Shear strain between [001] and [110] as a control on the mean nearest-neighbour distance of GaSb (zinc blende)

At which shear strain between [001] and [110] does the mean nearest-neighbour distance of GaSb (zinc blende) come to 2.638 Å, within 0.001 Å? We answer this with PET-MAD-S 1.6 calculations in UPET 0.3.1. Runs are available at 0, +1.2, +2.4 and +3.6 % and at no other setting.

A first calculation at +1.2 % gives 2.651 Å. This is too high, and one run does not show which way to go, so we try 0 % next. It gives 2.658 Å. A straight line through the last two runs reaches the target at about +3.4 %. The nearest available setting, +3.6 %, gives 2.639 Å. That meets the target of 2.638 Å within the tolerance, and the search stops after three runs.